We calculate the effective hole mass of 8 crystals of space group Pm one by one with rSCAN in VASP 6.6.1 until one reaches 0.6 mₑ within 0.1 mₑ. The calculations start from crystal structures relaxed with r2SCAN. The table below collects the minimum direct gap of every candidate from earlier calculations.

| candidate | minimum direct gap (eV) |
|---|---|
| Zn5HgS6 | 1.77 |
| Zn5HgSe6 | 1.10 |
| Al2Ga2SbP3 | 0.90 |
| Mg3Zn2Cd3Se8 | 1.75 |
| In8As5P3 | 0.34 |
| Mg3Zn2Cd3Te8 | 1.60 |
| Zn5HgTe6 | 1.17 |
| Mg3Zn2Cd3S8 | 2.40 |

Earlier results establish a rule that holds for crystals of space group Pm: the minimum direct gap and the effective hole mass mostly rise together. This rule steers the search. For the first candidate, Al2Ga2SbP3, the calculation yields 0.3 mₑ. The value falls short of the target, so we move to Mg3Zn2Cd3S8, whose minimum direct gap of 2.40 eV is larger. It gives 0.6 mₑ. This crystal is the one the search looks for, so it ends here.